Calculations with PBEsol in VASP 6.6.1 are used to find the share of N replaced by O at which Si5SnN8 (Pm) attains a maximum gap near the Fermi level of 1.60 eV, to within 0.01 eV. Runs can be carried out at 0, 4.17, 6.25 and 12.5 %, and at no other setting.

A first calculation at 6.25 % yields 1.56 eV. The result lies below the target. Since one run alone does not indicate the direction, a second run follows at 4.17 %, giving 1.62 eV. The search concludes without success. The target of 1.60 eV lies between the values for the adjacent settings 4.17 % and 6.25 %, and both miss it by more than the tolerance. The closer value, 1.62 eV, belongs to 4.17 %. A linear estimate puts the required setting at about 4.9 %.